Target: an elastic constant C12 of 177 GPa, within 5 GPa. Candidates: 10 crystals of space group I-4m2 that contain palladium. Each is calculated in turn with MACE-MPA-0 in MACE.

Earlier calculations give the formation energy of each candidate:

```
candidate  formation energy (eV/atom)
FeCoPd2                          0.00
Cu3Pd3Sb2                       −0.22
HfCoPdSi2                       −0.71
MnNi2Pd                         −0.09
SrFePdGe2                       −0.48
BaCoPdAs2                       −0.62
FePdB2                          −0.08
Pd3Pt3Sb2                       −0.31
Ni3Pd3Sb2                       −0.24
Ag3Pd3Sb2                       −0.20
```

Earlier results for crystals of space group I-4m2 that contain palladium suggest that a higher formation energy usually comes with a higher elastic constant C12. The search uses this.

1. The search starts with MnNi2Pd, which gives 145 GPa.
2. Too low. Next comes FeCoPd2, with a higher formation energy of 0.00 eV/atom. Result: 175 GPa.

This crystal meets the target of 177 GPa, and the search ends after two runs.